Calculations with PBEsol in VASP 6.6.1 were run on one candidate at a time to find which of 10 crystals of space group Pm that contain phosphorus had a band gap of 1.5 eV, within 0.1 eV.

Values of mean atomic mass, available in advance for all candidates, are listed here.

| candidate | mean atomic mass (u) |
|---|---|
| ScAl2GaP4 | 36.57 |
| B6Sb2AsP3 | 39.69 |
| Al4SbAsP2 | 45.82 |
| NbSb2PO10 | 37.67 |
| GaAlP2 | 39.66 |
| Al2Tl2SbAsP2 | 90.17 |
| Cu4BiAsP2S4 | 60.69 |
| In6Sb3As2P | 102.92 |
| In8Sb3As2P3 | 95.41 |
| Ga3InAs3P | 72.47 |

The choice was guided by earlier results for crystals of space group Pm that contain phosphorus: in most of them, a higher mean atomic mass came with a smaller band gap.

The first candidate was NbSb2PO10, with a band gap of 0.0 eV.

To bring the value up toward the target, ScAl2GaP4 was taken next for its lower mean atomic mass of 36.57 u. The result was 1.4 eV.

Its result lay close enough to the target of 1.5 eV, so this was the crystal that was looked for.